## Crystals that contain yttrium: search for a set band gap

Which of 10 crystals that contain yttrium had a band gap of 3.00 eV, to within 0.10 eV, was determined by calculating one candidate at a time with PBE in CP2K.

The formation energy of each candidate was known from earlier calculations and is listed in the table below.

| candidate | structure | formation energy (eV/atom) |
|---|---|---|
| LaY2AlO6 | P3m1 | -3.04 |
| La2YAlO6 | Pm | -3.22 |
| YGa4N5 | Immm | -0.24 |
| YB6 | Pm-3m | -0.41 |
| YMnO3 | P6_3/mmc | -2.72 |
| YAlIn2N4 | Pm | -0.60 |
| YPO4 | I4_1/amd | -2.96 |
| YGa3N4 | Pm-3m | -0.25 |
| KYS2 | R-3m | -1.96 |
| Y3Sc2GaN6 | P3m1 | -1.50 |

Since earlier results for crystals that contain yttrium had mostly paired a higher formation energy with a smaller band gap, this relation was used to pick the next candidate.

YB6 was calculated first and gave 0.00 eV. The value lay below the target. KYS2, with a lower formation energy of -1.96 eV/atom, was calculated next and gave 2.36 eV. A linear estimate through the last two results suggested a formation energy near -2.38 eV/atom. The nearest remaining candidate, YMnO3 at -2.72 eV/atom, yielded 0.00 eV. With YMnO3, the result went the wrong way despite the rule of thumb, which showed that the formation energy alone did not settle the matter. The search was continued. Since the value was below the target, the search moved to a lower formation energy with La2YAlO6, at -3.22 eV/atom, which gave 3.17 eV. From the last two results, a straight line gave a formation energy of roughly -3.19 eV/atom for the target. LaY2AlO6, with -3.04 eV/atom, was nearest among those left and gave 3.04 eV. This crystal met the tolerance, and the search stopped after five runs.